The task: find among 13 crystals of space group Pm that contain nitrogen one whose minimum direct gap is 1.4 eV, within 0.1 eV. I worked through the candidates one at a time with HSE06@PBE in GPAW 26.7.0. Before these calculations, I had relaxed the crystal structures with PBEsol. The mean atomic mass is already known for all candidates, as listed here:

```
candidate	mean atomic mass (u)
ZnAl2GeN4	31
Cs2PNO6	41
GeSn5N8	56
Ga2InBN4	40
Al7InN8	26
ZnAl2SiN4	25
HfSi2Ge3N8	40
Al7GaN8	23
ZnAl2SnN4	37
Y2AlBN4	34
ZrZnAl2N4	33
GaAl3N4	26
La8Se3S3N4	83
```

In earlier results for crystals of space group Pm that contain nitrogen, a higher mean atomic mass is mostly paired with a smaller minimum direct gap. I used that pattern to decide which candidate to try. The first candidate is Ga2InBN4, and its minimum direct gap comes out as 2.5 eV. That is too high, so next comes a crystal with a higher mean atomic mass: GeSn5N8, with 56 u. It gives 1.4 eV. That meets the target of 1.4 eV, so this crystal is the one.